The aim was to find the biaxial strain in the (100) plane at which the maximum zone-centre phonon frequency without LO shift of Si3Ge5 (Pmm2) reached 457 cm⁻¹, within 2 cm⁻¹. Each run was a PET-OMat-S calculation in UPET 0.3.1. Only -1.5, -0.75, 0, +0.75 and +1.5 % were available as settings for the runs.

The starting point was 0 %, where the value came out as 449 cm⁻¹. The result lay below the target, and a second point was needed to find the direction. At +0.75 % the value was 439 cm⁻¹.

The straight line through the two latest points met the target at about −0.60 %. At −0.75 %, the nearest available setting, the result was 458 cm⁻¹. This met the target: at −0.75 % the value was 458 cm⁻¹, after three runs in all.